**Screening point defects in crystals that contain selenium by change in volume per atom**

Goal: a change in volume per atom of -0.65 %, to within 0.10 %. The candidates are 14 point defects in crystals that contain selenium. rev-vdW-DF2 calculations in Quantum ESPRESSO are run for one at a time.

Each candidate has a known distance to the site's neighbours. These values come from earlier calculations and are listed below.

<table>
<tr><th>candidate</th><th>crystal structure</th><th>defect</th><th>mean distance to neighbours (Å)</th></tr>
<tr><td>Ta3MoSe8</td><td>Cm</td><td>12.5% P</td><td>2.45</td></tr>
<tr><td>Ga2TeSe</td><td>P6_3mc</td><td>Bi-doped, +0.8% biaxial strain in the (0001) plane, cell of 32 atoms</td><td>2.72</td></tr>
<tr><td>WMoSeS3</td><td>P3m1</td><td>Nb-doped, cell of 24 atoms</td><td>2.45</td></tr>
<tr><td>WMoTe2Se2</td><td>P3m1</td><td>V-doped, cell of 24 atoms</td><td>2.60</td></tr>
<tr><td>TiTeSe</td><td>P-6m2</td><td>25% Nb</td><td>2.64</td></tr>
<tr><td>PdSe2</td><td>Pa-3</td><td>12.5% Sb</td><td>2.64</td></tr>
<tr><td>ZrHf2TiSe8</td><td>P-3m1</td><td>3.12% Bi</td><td>3.06</td></tr>
<tr><td>WMoTe3Se</td><td>P3m1</td><td>Bi-doped, cell of 24 atoms</td><td>2.88</td></tr>
<tr><td>TiPtTe2Se2</td><td>Pm</td><td>S-doped, cell of 24 atoms</td><td>2.43</td></tr>
<tr><td>MoSeS</td><td>P-6m2</td><td>As-doped, +2% biaxial strain in the (0001) plane, cell of 24 atoms</td><td>2.52</td></tr>
<tr><td>TiMo3Te5Se3</td><td>P3m1</td><td>Bi-doped, cell of 36 atoms</td><td>2.90</td></tr>
<tr><td>PbSe</td><td>rock salt</td><td>6.25% I</td><td>3.28</td></tr>
<tr><td>TiSn2Se6</td><td>P-3m1</td><td>16.7% P</td><td>2.52</td></tr>
<tr><td>GeSb2Te3Se</td><td>Pm</td><td>I-doped, cell of 28 atoms</td><td>3.05</td></tr>
</table>

For point defects in crystals that contain selenium, earlier results help. When the distance to the site's neighbours is larger, the change in volume per atom is mostly larger as well. The choice follows this trend.

For ZrHf2TiSe8 with 3.12% Bi, the first candidate, the calculation gives 0.40 %. Above target, so the search turns to a smaller distance to the site's neighbours. Bi-doped TiMo3Te5Se3 has 2.90 Å and gives 1.24 %. For Bi-doped TiMo3Te5Se3, the value went the wrong way. So distance to the site's neighbours alone does not decide the result. We continue. We are above the target. We pick a crystal with a smaller distance to the site's neighbours. That is V-doped WMoTe2Se2, with 2.60 Å, and it gives -0.64 %. The result matches -0.65 % within the tolerance. The search among the crystals stops here.